## Screening films with (100) faces that contain tin for a chosen surface energy

The question is which of 11 films with (100) faces that contain tin has a surface energy of 0.939 J/m², within 0.040 J/m². The surface energy is calculated with PBE in VASP, one candidate at a time.

The following table gives, for each candidate, the mean nearest-neighbour distance obtained in earlier calculations.

| candidate | crystal structure | film | mean nearest-neighbour distance (Å) |
|---|---|---|---|
| LaCu2Sn2(100) | P4/nmm | 6.8 Å | 2.76 |
| AuSn2(100) | Pbca | 3.5 Å | 2.73 |
| Ni3Sn(100) | Pmmn | 8.6 Å | 2.56 |
| TiSnO4(100) | Cmmm | 10.0 Å | 1.96 |
| Ni2CuSn(100) | Ama2 | 8.6 Å | 2.56 |
| Cu2AgSn(100) | Ama2 | 8.9 Å | 2.65 |
| HfSnO4(100) | Cmmm | 3.4 Å | 2.06 |
| SnO2(100) | rutile | 4.8 Å | 2.03 |
| CaSn(100) | Cmcm | 4.8 Å | 3.03 |
| La2SnS5(100) | Pbam | 11.9 Å | 2.69 |
| Cu3Sn(100) | Pmmn | 4.3 Å | 2.61 |

Earlier results for films with (100) faces that contain tin show that those with a larger mean nearest-neighbour distance mostly have a lower surface energy. The choice of candidate follows this rule.

The calculation for Ni3Sn(100), taken first, yields 1.373 J/m².

Since the result lies above the target, the next candidate should have a larger mean nearest-neighbour distance. The choice is CaSn(100) (3.03 Å), giving 0.819 J/m².

Since the result is too low, LaCu2Sn2(100) is taken next, with its smaller mean nearest-neighbour distance of 2.76 Å. It gives 0.935 J/m².

The result meets the target of 0.939 J/m² within the tolerance, so this is the crystal sought.